Which of 9 crystals of space group I-42d has a band gap of 5.202 eV, within 0.100 eV? To answer this, we calculated the band gap of the candidates one at a time, with GLLB-SC in GPAW. The structures used here were relaxed beforehand with PBEsol.

The following table lists the candidates together with their mean atomic mass, known in advance.

<table>
<tr><th>candidate</th><th>mean atomic mass (u)</th></tr>
<tr><td>CuPN2</td><td>30.63</td></tr>
<tr><td>CuBS2</td><td>34.62</td></tr>
<tr><td>MgCdSe2</td><td>73.66</td></tr>
<tr><td>SiGe2Sn</td><td>73.01</td></tr>
<tr><td>NaPN2</td><td>20.49</td></tr>
<tr><td>MgSiP2</td><td>28.58</td></tr>
<tr><td>TiS2</td><td>37.33</td></tr>
<tr><td>ZnGeP2</td><td>49.99</td></tr>
<tr><td>Si2GeN4</td><td>26.40</td></tr>
</table>

Within crystals of space group I-42d, earlier results show the mean atomic mass and the band gap moving in opposite directions for the most part, with a higher mean atomic mass mostly meaning a smaller band gap, and this informed the order of the search.

1. The first candidate was TiS2, whose band gap came out as 2.554 eV.
2. With the value below the target, we moved to NaPN2, whose mean atomic mass of 20.49 u is lower, and found 7.765 eV.
3. Following a straight line through the previous two results, we looked for a mean atomic mass near 28.77 u. The best match left was MgSiP2, with 28.58 u, and it gave 2.376 eV.
4. A linear estimate from the latest two points places the target at a mean atomic mass of about 24.34 u, and Si2GeN4, whose mean atomic mass of 26.40 u is closest among those left, gave 5.216 eV.

This is the crystal that was sought, so the search ended here after four runs.